We want to find the share of Cd replaced by Zn that brings the density of CdS (wurtzite) to 4.50 g/cm³, within 0.03 g/cm³. The density is calculated with PBE, using SIESTA. Runs are possible at 0, 16.7, 66.7, 83.3 and 100 % and at no other setting.

A first run at 100 % gives 3.93 g/cm³. The starting setting sat at the edge of what is available, and the value it produced is too low. That leaves only settings on one side. Running 66.7 % next gives 4.21 g/cm³. The straight line through the last two points crosses the target at about 32 %. Running at 16.7 %, the closest available setting, gives 4.51 g/cm³. With this result inside the tolerance, the search for 4.50 g/cm³ is complete after three runs.

The table below lists every run described above, in the order in which they were carried out.

| share replaced (%) | density (g/cm³) |
|---|---|
| 100 | 3.93 |
| 66.7 | 4.21 |
| 16.7 | 4.51 |